Finding a target volume per atom among crystals of three elements

The aim was to find which of 12 crystals of three elements had a volume per atom of 12.301 Å³, within 0.600 Å³. The volume per atom was calculated for one candidate at a time with PBE in VASP 6.6.1. The mean atomic mass was available for all candidates before the search and is shown in the following table.

\begin{tabular}{lrr}
\hline
candidate & structure & mean atomic mass (u) \\
\hline
RbVF3 & P6\_3/mmc & 39 \\
Dy3Al4Co4 & I-43m & 76 \\
HgSn3S4 & R-3m & 86 \\
Lu3V3C5 & P6\_3/mmc & 67 \\
NiAs2O6 & P-31m & 34 \\
CoNiRu & I4mm & 73 \\
Ta2VSi6 & C222 & 65 \\
LaTaO4 & R-3m & 64 \\
Zn2FePd & P4/mmm & 73 \\
Mg6Te5S & Cm & 68 \\
Hg4GeS6 & Cc & 97 \\
SiGe5N8 & F-43m & 36 \\
\hline
\end{tabular}

Among crystals of three elements, a higher mean atomic mass mostly went with a larger volume per atom in earlier results, and the search made use of this. First, HgSn3S4 was calculated, giving 24.138 Å³. The value exceeded the target, so the search moved to a lower mean atomic mass, taking LaTaO4 (64 u). It gave 12.571 Å³. This crystal met the target of 12.301 Å³ and was therefore the one sought.